**Finding the pressure that brings Nb2MoO8 (Cmm2) to a chosen effective electron mass**

We look for the pressure that brings the effective electron mass of Nb2MoO8 (Cmm2) to 1.46 mₑ, within 0.01 mₑ, using MS-PBEl calculations in VASP. We can compute the crystal only at 0, 2.5, 5 and 7.5 GPa.

The search opens at 0 GPa with a result of 1.57 mₑ. The search starts at an extreme setting, and the value there is too high. That leaves only one direction to go. Setting 2.5 GPa comes next and yields 1.48 mₑ. The last step went the right way but not far enough, so we move on to 7.5 GPa. It gives 1.35 mₑ. Since the runs at 2.5 GPa and 7.5 GPa bracket the target, the next one goes to 5 GPa, which yields 1.41 mₑ. Neither 2.5 GPa nor 5 GPa hits the target within the tolerance, although these neighbouring settings bracket 1.46 mₑ. The closest result belongs to 2.5 GPa, at 1.48 mₑ. Drawing a straight line between the two gives an estimate of about 3.2 GPa for where the target lies.